Which of 12 crystals that contain bromine has a Fermi velocity of 1.930 ×10⁵ m/s, within 0.200 ×10⁵ m/s? The Fermi velocity is calculated for one candidate at a time, with PBE in VASP 6.6.1.

Earlier calculations give the volume per atom of each candidate. The table below lists them.

\begin{tabular}{lrr}
\hline
candidate & structure & volume per atom (Å³) \\
\hline
MgCuAsBr & P4/mmm & 20.134 \\
Co2PBr & R3m & 17.927 \\
MgCuPBr & P4/mmm & 18.870 \\
Zn2AsBr & R-3m & 21.249 \\
MgCuSbBr & P4/mmm & 23.431 \\
Zn2SbBr & R-3m & 24.330 \\
MgCuPBr & Pmm2 & 24.257 \\
Au2BrCl & P4/mmm & 21.461 \\
NiAgAsBr & R3m & 20.255 \\
Co2PBr & P-6m2 & 14.482 \\
CoNiPBr & P3m1 & 17.934 \\
Ni2BrN & P3m1 & 14.566 \\
\hline
\end{tabular}

In crystals that contain bromine, the volume per atom and the Fermi velocity mostly rise together, as earlier results show. Those with a larger volume per atom thus tend to have a higher Fermi velocity. This guided the search.

The search begins with CoNiPBr, which gives 3.043 ×10⁵ m/s. The value is too high. The search moves to a smaller volume per atom. Ni2BrN, with 14.566 Å³, gives 2.219 ×10⁵ m/s. This exceeds the target. Co2PBr (P-6m2) is chosen next, since its volume per atom of 14.482 Å³ is smaller. The result is 2.070 ×10⁵ m/s. This is the crystal that was looked for. No further crystals were checked.